At which biaxial strain in the (111) plane does the density of Zn4WO7 (F-43m) reach 6.184 g/cm³, within 0.010 g/cm³? I answered this with LDA calculations in GPAW. I have -2, -1, 0, +1 and +2 % to choose from when setting up runs, and nothing in between.

At 0 % the result is 6.242 g/cm³.

The result so far is too high. Since stretching a crystal usually lowers its density, I moved to +1 %, which gives 6.185 g/cm³. That is close enough to 6.184 g/cm³, so I ended the search here.